The question considered here is which biaxial strain in the (0001) plane brings the volume per atom of BaMg2Sb2 (P-3m1) to 30.932 Å³, to within 0.070 Å³. It is answered by calculations in GPAW with PBEsol. Runs were possible at -1.6, -0.8, 0, +0.8 and +1.6 % only, and the discussion below is confined to these settings.

A first run is made at 0 %, yielding 31.585 Å³. At −1.6 %, the calculation gives 30.909 Å³. This setting was selected because the preceding value was too high and because stretching a crystal usually gives it more volume. This is sufficiently close to the target value of 30.932 Å³, and the search ends here. Interpolation between the calculated points indicates that exactly 30.932 Å³ would correspond to a setting of about −1.546 %.